# Biaxial strain in the (001) plane required for a given mean nearest-neighbour distance of Al3Ga3Ni2Pt2 (Pm)

For Al3Ga3Ni2Pt2 (Pm), the biaxial strain in the (001) plane was sought at which the mean nearest-neighbour distance equals 2.500 Å to within 0.006 Å, using SIESTA with RPBE. Runs can be carried out at -1.5, 0, +1.5 and +3 % and at no other settings.

Starting at 0 % gave 2.511 Å. As the result is too high and stretching a crystal usually moves its atoms apart, the search was moved accordingly. With -1.5 %, 2.483 Å was obtained. Between -1.5 % and 0 %, two adjacent settings, the target of 2.500 Å is crossed, but neither result is close enough to it. The nearest value is 2.511 Å, for 0 %. By linear interpolation, the target would be reached at about -0.6 %.